We search 9 crystals of space group Pm-3m for a density of 10.6 g/cm³, allowing 0.4 g/cm³. The density of each candidate is computed separately with PBEsol in VASP.

The known mean atomic mass of all candidates is listed in the following table.

| candidate | mean atomic mass (u) |
|---|---|
| Pb | 207.2 |
| K | 39.1 |
| Hg | 200.6 |
| Ni | 58.7 |
| Li3BrO | 23.3 |
| LaRh3C | 91.9 |
| In3HSe | 84.9 |
| KSi6 | 29.7 |
| Li3ClO | 14.5 |

Earlier results for crystals of space group Pm-3m show that those with a higher mean atomic mass mostly have a higher density. This guides the choice of candidates. The first result, for Ni, is 8.1 g/cm³. To raise the value, the next candidate has a higher mean atomic mass. This is LaRh3C at 91.9 u, giving 10.3 g/cm³. This crystal falls within the tolerance and is therefore the match. The search took two runs.